The aim here is to find the pressure at which the lattice parameter a of H2SeC4N (P2_1/c) reaches 3.9148 Å, within 0.0100 Å. Calculations with r2SCAN+D3(BJ)-ATM in the unnamed code provide the answer. Because runs can only be performed at 0, 0.5, 1 and 1.5 GPa, the question comes down to choosing among these settings.

A first calculation at 0 GPa yields 4.0903 Å. So far the result is too high. Physics offers a guide here: pressure usually shortens the lattice parameters. Following that hint, the next run uses 1 GPa and yields 3.9204 Å. This is within the tolerance of the target value, so no further runs are needed.